### Selecting among crystals of space group Pm by density of states near the Fermi level

The task is to find, among 9 crystals of space group Pm, a crystal with a density of states near the Fermi level of 0.38 states/eV per atom. The tolerance is 0.01 states/eV per atom. The calculations use PW91 in VASP, one candidate at a time. Before these calculations, the structures were relaxed with another method. That method was PBE.

Before the search, the mean atomic mass is known for all candidates. Here are the values.

<table>
<tr><th>candidate</th><th>mean atomic mass (u)</th></tr>
<tr><td>Si3Sn2Pb3</td><td>118</td></tr>
<tr><td>Fe2CoNiB4</td><td>34</td></tr>
<tr><td>Zr2TiNiSi4</td><td>50</td></tr>
<tr><td>CoPtRu2Si4</td><td>71</td></tr>
<tr><td>PtIrRu2Si4</td><td>88</td></tr>
<tr><td>ScNbVMo</td><td>71</td></tr>
<tr><td>HfCo2PdSi4</td><td>64</td></tr>
<tr><td>Ti2NiPtSi4</td><td>58</td></tr>
<tr><td>ZrTiPt2Si4</td><td>80</td></tr>
</table>

Earlier results for crystals of space group Pm show a pattern. Those with a higher mean atomic mass mostly have a lower density of states near the Fermi level. This guides our choice among them.

First, HfCo2PdSi4 is calculated. Its density of states near the Fermi level is 0.45 states/eV per atom.

This is above the target. A higher mean atomic mass should help. CoPtRu2Si4 has a mean atomic mass of 71 u, and its result is 0.38 states/eV per atom.

This is within the tolerance of the target. This crystal is the one we were looking for.